Using GPAW with rSCAN, we go through 15 crystals that contain scandium, one at a time, to find a density of 3.3 g/cm³ within 0.1 g/cm³.

The candidates and their mean atomic mass, which is known in advance, are as follows.

```
candidate      structure  mean atomic mass (u)
LiScF4              R-3m                  21.3
BaCaScTaO6         F-43m                  49.9
ScC            rock salt                  28.5
ScAl2GaO6             Cm                  26.5
ScNiSb      half-Heusler                  75.1
ScAl2GaN4           P3m1                  28.1
YScSi2O7              C2                  27.5
ScGa3N4            Pm-3m                  38.8
LaScNb2O8            I-4                  41.5
ScAl               Fd-3m                  36.0
Sc6In2O            Fm-3m                  57.3
ScNi2        cubic Laves                  54.1
ScAuSn      half-Heusler                 120.2
ScCuSn      half-Heusler                  75.7
ScAlN2             P-6m2                  25.0
```

For crystals that contain scandium, earlier results suggest a simple guide: a higher mean atomic mass usually comes with a higher density.

First up is LaScNb2O8. Its density is 5.5 g/cm³. Since the result is above the target, we pick a crystal with a lower mean atomic mass, namely LiScF4 (21.3 u). It gives 3.2 g/cm³. This crystal is the one we were looking for, and the search stops here.